Which biaxial strain in the (001) plane gives ZnIn2Se4 (I-4) the wanted density

Finding the biaxial strain in the (001) plane at which the density of ZnIn2Se4 (I-4) is 5.16 g/cm³, within 0.01 g/cm³, took several PBE calculations in the unnamed code, which I describe below. Bear in mind that the calculations can be set up at -2, -1, 0, +1 and +2 % and at no other settings.

To begin with I tried 0 %, which gave 5.11 g/cm³.

The value so far was too low, and since stretching a crystal usually lowers its density, the next setting had to lie on the side that corrects this. I chose -1 %, which gave 5.16 g/cm³.

Since this lies within the tolerance, the search was complete after two runs.